## Shear strain between [100] and [010] as a control parameter for the band gap of Ge2SiN4 (Cc)

The target is a band gap of 3.786 eV for Ge2SiN4 (Cc), within 0.004 eV. The corresponding shear strain between [100] and [010] is located by a sequence of HSE06@PBE calculations in GPAW. All values refer to crystal structures that had been relaxed with PBE in an earlier step. Within the present scheme, calculations are possible exclusively at 0, +1.2, +2.4 and +3.6 %.

The first run, at 0 %, gives 3.794 eV. The search began at an extreme of the available settings. The value obtained there was too high, which leaves only settings on one side. Of these, +2.4 % is taken next and gives 3.714 eV. The target lies between the results at 0 % and +2.4 %, so the next run is at +1.2 %, between the two. It gives 3.773 eV. The target, 3.786 eV, lies between the results for 0 % and +1.2 %, which are neighbouring settings, but neither result is within the tolerance. The closest is 0 %, with 3.794 eV. A linear interpolation between the two results reaches the target at about +0.5 %.